### Search among crystals of space group P4/mmm that contain palladium for a given maximum zone-centre phonon frequency without LO shift

Which of 12 crystals of space group P4/mmm that contain palladium has a maximum zone-centre phonon frequency without LO shift of 257.7 cm⁻¹ within 20.0 cm⁻¹? Maximum zone-centre phonon frequency without LO shift is calculated one candidate at a time with SevenNet-0 in SevenNet. Already known mean atomic mass per candidate:

| candidate | mean atomic mass (u) |
|---|---|
| Al2PdRu | 65.4 |
| Mn6PdRuN2 | 56.5 |
| Zn2PdPt | 108.1 |
| Sr2HgPdO4 | 68.3 |
| Fe2CoPd | 69.3 |
| Co6PdPt | 81.9 |
| Sr2MgPdO4 | 46.2 |
| La2PdSiO6 | 50.8 |
| Ag6AuPd | 118.8 |
| Sr2CdPdO4 | 57.3 |
| Sr2ZnPdO4 | 51.4 |
| AlAuPd6 | 107.8 |

For crystals of space group P4/mmm that contain palladium, earlier results link a higher mean atomic mass mostly to a lower maximum zone-centre phonon frequency without LO shift. The choice of candidates follows this.

AlAuPd6 first. Its maximum zone-centre phonon frequency without LO shift comes out as 189.2 cm⁻¹. Since the result falls short, the next pick has a lower mean atomic mass: Co6PdPt at 81.9 u, yielding 198.3 cm⁻¹. Below the target, so a lower mean atomic mass is tried next. Sr2HgPdO4, at 68.3 u, gives 645.5 cm⁻¹. The result is too high, which points to a higher mean atomic mass. The next candidate is therefore Fe2CoPd, with a mean atomic mass of 69.3 u, and it gives 249.1 cm⁻¹. Match found after four runs: this crystal meets 257.7 cm⁻¹ within tolerance.